To find a maximum zone-centre phonon frequency without LO shift of 498.5 cm⁻¹ within 20.0 cm⁻¹ among 11 crystals that contain vanadium, candidates are calculated one at a time with SevenNet-l3i5 in SevenNet.

The table lists the volume per atom of each candidate from previous calculations.

| candidate | structure | volume per atom (Å³) |
|---|---|---|
| TiV | Cmmm | 15.16 |
| Sc2V2CuIr | P4/mmm | 16.36 |
| Sr2ScVO6 | I4/m | 12.64 |
| ZrVC2 | P4/nmm | 11.22 |
| NbVO4 | P-4m2 | 10.37 |
| NbVO4 | Pmmm | 11.65 |
| TaVSiC | R3m | 12.64 |
| VRuSi | half-Heusler | 15.33 |
| VPb2O4 | I4/mmm | 14.20 |
| VCr4CuS8 | F-43m | 17.78 |
| VCrN2 | P4/mmm | 8.81 |

Earlier results for crystals that contain vanadium show that those with a larger volume per atom mostly have a lower maximum zone-centre phonon frequency without LO shift, which guides the choice.

The search begins with Sr2ScVO6, with a maximum zone-centre phonon frequency without LO shift of 759.2 cm⁻¹. This is too high, so a crystal with a larger volume per atom follows: VRuSi (15.33 Å³), which gives 375.6 cm⁻¹. A straight line through the last two points gives a volume per atom of about 14.47 Å³. We take VPb2O4, whose volume per atom of 14.20 Å³ is nearest among those left, and obtain 508.8 cm⁻¹. The search therefore ends here, with this crystal as the one sought.